For ZnTe (wurtzite), the pressure is sought at which the mean nearest-neighbour distance comes to 2.55 Å, with a tolerance of 0.01 Å. Each run uses SCAN as implemented in VASP. The available runs are restricted to the settings 0, 2, 4 and 6 GPa.

Starting at 0 GPa, the calculation returns 2.63 Å. As the current value is too high and pressure usually brings the atoms closer together, the search moves to 2 GPa. The result there is 2.60 Å. Drawing a straight line through the two most recent results gives about 5.3 GPa for the target. The run at 6 GPa, the nearest available setting, gives 2.55 Å. This lies within the tolerance, and the search is complete after three runs.